### Adjustment of biaxial strain in the (10-10) plane to a target volume per atom in Zn3CdS4 (P3m1)

This section determines, by calculation with Stillinger-Weber in LAMMPS 22 Jul 2025, the biaxial strain in the (10-10) plane that gives Zn3CdS4 (P3m1) a volume per atom of 21.304 Å³ to within 0.030 Å³. At settings other than -0.75, 0, +0.75 and +1.5 %, no runs could be done.

At +0.75 %, the first calculation yields 21.139 Å³. The current result is too low, and stretching a crystal usually gives it more volume. This fixes the side on which the next setting is chosen. At +1.5 % the calculation gives 21.317 Å³. This lies within the tolerance, and the search ends after two runs.